**What strain along [11-20] under uniaxial stress brings GaAs (wurtzite) to the wanted density**

We look for the strain along [11-20] under uniaxial stress that brings the density of GaAs (wurtzite) to 4.96 g/cm³, allowing a deviation of 0.01 g/cm³. Each run uses GFN1-xTB in tblite. Keep in mind that the crystal can be computed at 0, +1.2, +2.4 and +3.6 % only.

We start at +3.6 %. The result is 4.91 g/cm³. It is known that stretching a crystal usually lowers its density. Since the value so far is too low, this points the search toward +1.2 %, and that setting gives 4.96 g/cm³. That result is close enough to 4.96 g/cm³, and the search stops after two runs.